We have 13 crystals that contain magnesium, and we want to find one with a maximum zone-centre phonon frequency without LO shift of 818.20 cm⁻¹, within 20.00 cm⁻¹. The maximum zone-centre phonon frequency without LO shift is calculated with r2SCAN in the unnamed code, one candidate at a time.

We already know the mean atomic mass of every candidate. It is shown in the table below.

<table>
<tr><th>candidate</th><th>structure</th><th>mean atomic mass (u)</th></tr>
<tr><td>Mg2ZnC3N6</td><td>C2/m</td><td>19.5</td></tr>
<tr><td>MgZn2Se3</td><td>P3m1</td><td>65.3</td></tr>
<tr><td>Mg2Cd2Te3Se</td><td>C2</td><td>91.9</td></tr>
<tr><td>MgZn4Te5</td><td>I-4m2</td><td>92.4</td></tr>
<tr><td>Mg2AgAu</td><td>Heusler</td><td>88.4</td></tr>
<tr><td>Mg3HgTe4</td><td>P-43m</td><td>98.0</td></tr>
<tr><td>MgZn</td><td>WC type</td><td>44.8</td></tr>
<tr><td>MgHfN2</td><td>I4_1/amd</td><td>57.7</td></tr>
<tr><td>CaMg2ZnCd2O6</td><td>Cm</td><td>39.6</td></tr>
<tr><td>MgBr2</td><td>rutile</td><td>61.4</td></tr>
<tr><td>MgSiO3</td><td>Cmcm</td><td>20.1</td></tr>
<tr><td>MgTiO3</td><td>R3c</td><td>24.0</td></tr>
<tr><td>Mg7ZnSe8</td><td>Cmmm</td><td>54.2</td></tr>
</table>

Let us use what is already known about crystals that contain magnesium. For these crystals, earlier results show that a higher mean atomic mass mostly comes with a lower maximum zone-centre phonon frequency without LO shift, and this helps us decide which candidate to try.

1. To begin, we calculate Mg2ZnC3N6 and obtain a maximum zone-centre phonon frequency without LO shift of 2119.97 cm⁻¹.
2. The result is above the target. Moving to a higher mean atomic mass leads to Mg2Cd2Te3Se, whose mean atomic mass is 91.9 u. The calculation gives 273.70 cm⁻¹.
3. A linear estimate from the last two results suggests a mean atomic mass of about 70.5 u. Among the crystals still left, MgZn2Se3 is nearest, at 65.3 u. Its result is 312.86 cm⁻¹.
4. Too low. So the next pick has a lower mean atomic mass. CaMg2ZnCd2O6, with 39.6 u, gives 593.14 cm⁻¹.
5. Since the value is too low, a crystal with a lower mean atomic mass is chosen next. This is MgTiO3, with 24.0 u, and it gives 796.70 cm⁻¹.
6. The last two results define a straight line, and that line meets the target at a mean atomic mass of about 22.4 u. Of the remaining candidates, MgSiO3, with 20.1 u, is the best match. It gives 828.22 cm⁻¹.

We can stop here: this crystal meets the target of 818.20 cm⁻¹.